# The biaxial strain in the (001) plane needed for a set density of Fe9CoPd2 (P4/mmm)

At which biaxial strain in the (001) plane does the density of Fe9CoPd2 (P4/mmm) reach 8.865 g/cm³, within 0.008 g/cm³? Answered by EAM calculations in LAMMPS. Choice of setting is restricted to -0.75, 0, +0.75 and +1.5 %.

Run 1, at 0 %, gives 8.882 g/cm³. The value is too high. Since stretching a crystal usually lowers its density, the next setting is +1.5 %, which gives 8.799 g/cm³. Target between 0 % and +1.5 %, so a run at +0.75 %: 8.841 g/cm³. Between 0 % and +0.75 % the result crosses the target of 8.865 g/cm³, but both miss the tolerance, and there is no setting between them. Best result: 8.882 g/cm³, for 0 %. A straight line between the two reaches the target near +0.31 %.

The runs described above are listed below in the order they were made.

| strain (%) | density (g/cm³) |
|---|---|
| 0 | 8.882 |
| 1.5 | 8.799 |
| 0.75 | 8.841 |